The aim here is to find the biaxial strain in the (0001) plane at which CrMo7N8 (P3m1) has a mean nearest-neighbour distance of 2.105 Å, give or take 0.001 Å, using calculations with PBEsol in VASP. Only certain settings are open to the calculations here, namely 0, +1.2, +2.4 and +3.6 %.

At +3.6 %, the starting point, the result is 2.112 Å. Because stretching a crystal usually moves its atoms apart, a value that is too high points towards +2.4 %. Running that setting yields 2.108 Å.

A straight line through the last two runs reaches the target at about +1.5 %. The nearest available setting is +1.2 %, which gives 2.105 Å. That lies within the tolerance, and no further runs are needed.